Search of crystals that contain selenium by effective hole mass

Goal: an effective hole mass of 0.425 mₑ, within 0.008 mₑ. Candidates: 9 crystals that contain selenium. Method: HSE06 in VASP, one candidate per run. The structures come from an earlier relaxation with r2SCAN. The band gap of every candidate is known from earlier calculations. Here they are.

```
candidate      structure  band gap (eV)
Cu2SiSe3              Cc          1.426
Al2CuPSe2          I-4m2          2.079
Zn3Te2Se            Imm2          2.052
MgAg2GeSe4           I-4          1.580
Pb8Te4SeS3          R-3m          1.016
ZnPbSe2           Pmn2_1          1.852
Al4Cu2AsPSe4        C222          1.946
Mg2Ag4GeSnSe8         C2          1.446
Al2CuAsSe2         I-4m2          1.839
```

Among crystals that contain selenium, earlier results link band gap and effective hole mass. A larger band gap mostly means a larger effective hole mass. We pick candidates on that basis.

The calculation for Al2CuAsSe2 comes first. It gives an effective hole mass of 0.390 mₑ.

The value is too low. A larger band gap should help, so we try Al4Cu2AsPSe4 (1.946 eV). It gives 0.429 mₑ.

This crystal fits. The search stops here.